The task is to find, among 13 films that contain hafnium, a crystal with a density of states near the Fermi level of 1.070 states/eV per atom to within 0.030 states/eV per atom. Each candidate is calculated in turn with PBEsol in VASP 6.6.1.

The mean nearest-neighbour distance of each candidate is known from earlier calculations and is listed in the following table.

| candidate | crystal structure | film | mean nearest-neighbour distance (Å) |
|---|---|---|---|
| Hf3C2N(001) | Immm | 4.8 Å | 2.237 |
| ZrHfN2(10-10) | R-3m | 4.6 Å | 2.067 |
| Hf2Ag(001) | I4/mmm | 17.7 Å | 2.952 |
| ZrHfSi2(100) | – | 11 Å, Zr at the surface | 2.612 |
| Zr2Hf2C3N(11-20) | R-3m | 6.5 Å | 2.136 |
| HfTiSi4(001) | – | 8 Å, Hf at the surface | 2.565 |
| HfMoSi(010) | Pnma | 5.2 Å | 2.566 |
| HfAl3(111) | Cu3Au type | 7.0 Å | 2.819 |
| HfC(110) | rock salt | 6.5 Å | 2.158 |
| HfNb2CN2(010) | Imm2 | 4.4 Å | 2.157 |
| HfCu(110) | CsCl type | 6.8 Å | 2.710 |
| Hf2Ni3Si4(110) | Cmce | 7.2 Å | 2.358 |
| HfCoIrSi2(110) | Cmme | 4.8 Å | 2.341 |

The choice of candidates was guided by earlier results for films that contain hafnium, in which a larger mean nearest-neighbour distance mostly came with a higher density of states near the Fermi level.

Starting with Zr2Hf2C3N(11-20), the calculated density of states near the Fermi level is 0.340 states/eV per atom. This is too low, so a crystal with a larger mean nearest-neighbour distance comes next: HfAl3(111), whose mean nearest-neighbour distance is 2.819 Å. It gives 0.468 states/eV per atom. To raise the result, we choose a crystal with a larger mean nearest-neighbour distance, Hf2Ag(001) at 2.952 Å, which gives 1.071 states/eV per atom. The search thus ends with this crystal as the one that was sought.